### Which pressure gives Ni3Sn2Bi2 (Cm) the right lattice parameter b

We want to find the pressure at which Ni3Sn2Bi2 (Cm) has a lattice parameter b of 4.046 Å, give or take 0.004 Å. To get there, we run PBEsol in VASP. The runs are limited to 0, 3, 6 and 9 GPa, with nothing in between.

The first run, at 0 GPa, gives 4.105 Å. We know that pressure usually shortens the lattice parameters. With the current value too high, the sensible next step is 6 GPa, and that gives 4.047 Å. That lands inside the tolerance around the target of 4.046 Å, so we stop.